Matching a wanted ionisation energy within a set of films that contain oxygen

The question was which of 15 films that contain oxygen had an ionisation energy of 5.1 eV, within 0.2 eV. The ionisation energy was calculated with r2SCAN in the unnamed code, one candidate at a time. For each candidate, the mean nearest-neighbour distance was available from previous calculations, as the table shows.

| candidate | crystal structure | film | mean nearest-neighbour distance (Å) |
|---|---|---|---|
| HgSO4(100) | Pmn2_1 | 6.6 Å | 1.61 |
| ScZrTaO6(100) | P4_2nm | 4.8 Å | 1.92 |
| CuScO2(11-20) | P6_3/mmc | 4.8 Å | 1.87 |
| Li2Nb2SeO5(10-11) | – | 9 Å, Se at the surface | 1.96 |
| Bi2SO2(100) | Pnnm | 7.6 Å | 2.27 |
| LiLaTiO4(100) | P4/nmm | 3.8 Å | 1.98 |
| CuPbAsO4(010) | P-1 | 11.4 Å | 1.81 |
| GaCuO2(11-20) | R-3m | 7.4 Å | 1.86 |
| HfGeO4(100) | Cmmm | 6.6 Å | 1.88 |
| AlGaTeO6(100) | P-42_1m | 9.1 Å | 1.87 |
| TiO2(100) | C2/m | 5.8 Å | 1.84 |
| Ba4P2O(110) | Cmce | 9.7 Å | 2.79 |
| SiO2(0001) | P3_221 | 10.9 Å | 1.59 |
| Cs2O(11-20) | R-3m | 8.2 Å | 2.66 |
| MgO(110) | rock salt | 4.5 Å | 2.05 |

Among films that contain oxygen, a larger mean nearest-neighbour distance had mostly gone with a lower ionisation energy in earlier results. The choice of candidates followed this trend. A first calculation, for TiO2(100), gave an ionisation energy of 8.3 eV. As the value was above the target, Bi2SO2(100) was calculated next, having a larger mean nearest-neighbour distance, 2.27 Å. It gave 5.1 eV. With this, the crystal in question had been found, and the search concluded.